Among 14 crystals of four elements, one is sought whose elastic constant C13 equals 26 GPa to within 4 GPa. Candidates are calculated in turn with PBEsol, using GPAW.

Earlier calculations provide the volume per atom for every candidate. These values are given in the following table.

```
candidate,structure,volume per atom (Å³)
Hf2SiGeO8,I-4,10.04
NaMgCuTe2,P-4m2,27.14
K2LiInCl6,P4/mmm,26.40
Al2GaIn3Sb6,P-4m2,31.44
LaYAl2O6,P4/mmm,10.40
BaTiSO2,P4/mmm,15.89
CoWSi2Ge2,P4/mmm,13.43
CsSn2AsBr2,P-6m2,32.29
TaNbV2C4,P4/mmm,10.04
TiSnPb2O6,P4mm,13.13
La2LuScO6,P-6m2,15.33
CaAgTeF,P4/nmm,20.07
Ga2CdPbAs4,I-42m,26.02
ScGeSe2I,I-4m2,29.37
```

For crystals of four elements, previous results indicate that the elastic constant C13 is mostly lower where the volume per atom is larger. The choice of the next candidate is based on this trend. The first calculation concerns TiSnPb2O6, and the result is 86 GPa. Since the value is too high, Ga2CdPbAs4 is calculated next, its volume per atom (26.02 Å³) being larger. The result is 46 GPa. As the result exceeds the target, the next candidate should have a larger volume per atom. ScGeSe2I, with 29.37 Å³, gives 34 GPa. The last two results, joined by a straight line, suggest a volume per atom of about 31.60 Å³. Among the candidates not yet calculated, Al2GaIn3Sb6 (31.44 Å³) is closest. It gives 38 GPa. The outcome for Al2GaIn3Sb6 departs from what the volume per atom would suggest, moving away from the target. With this in mind, the search is continued. As the result exceeds the target, the next candidate should have a larger volume per atom. CsSn2AsBr2, with 32.29 Å³, gives 25 GPa. Since this result is within the tolerance, the crystal in question is the one looked for.